**Matching a desired elastic constant C13 within a set of crystals of space group P3m1 that contain oxygen**

The task is to pick, from 13 crystals of space group P3m1 that contain oxygen, a crystal with an elastic constant C13 of 69.6 GPa within 0.9 GPa. We calculate the elastic constant C13 with PBE in the unnamed plane-wave code, one candidate at a time. Earlier calculations provide the volume per atom of each candidate, and we list these values here.

| candidate | volume per atom (Å³) |
|---|---|
| CaTiSeO2 | 15.142 |
| CaTiSO2 | 14.230 |
| MgCo2O3 | 11.791 |
| MgZn2Cd3O6 | 14.490 |
| MgBe3O4 | 8.272 |
| MgZn3O4 | 12.294 |
| In2CO | 17.057 |
| ZnCdO2 | 14.494 |
| ZnCuO2 | 11.992 |
| MgZnO2 | 12.257 |
| SrCeO3 | 15.675 |
| MgZn2O3 | 12.282 |
| Ga2CO | 12.797 |

Earlier results for crystals of space group P3m1 that contain oxygen show that those with a larger volume per atom mostly have a lower elastic constant C13. This guides the choice of the next candidate.

A first calculation for MgBe3O4 yields an elastic constant C13 of 88.0 GPa.

Being above the target, this points to a larger volume per atom, so we try MgZn3O4 at 12.294 Å³. It yields 88.9 GPa.

Against expectation, MgZn3O4 moved away from the target, a reminder that the volume per atom is only a rough guide. Being above the target, this points to a larger volume per atom, so we try In2CO at 17.057 Å³. It yields 66.5 GPa.

From a linear estimate based on the last two candidates, a volume per atom of about 16.398 Å³ should meet the target. The nearest remaining crystal is SrCeO3, with 15.675 Å³, and its result is 62.1 GPa.

Contrary to the rule of thumb, SrCeO3 takes us further from the target. The volume per atom alone does not decide the outcome. Being below the target, this points to a smaller volume per atom, so we try CaTiSO2 at 14.230 Å³. It yields 78.5 GPa.

Following a straight line through the previous two results leads to a volume per atom of about 15.014 Å³, so the next candidate is CaTiSeO2, at 15.142 Å³. It gives 69.2 GPa.

This is the crystal we wanted, and the search ended after six runs.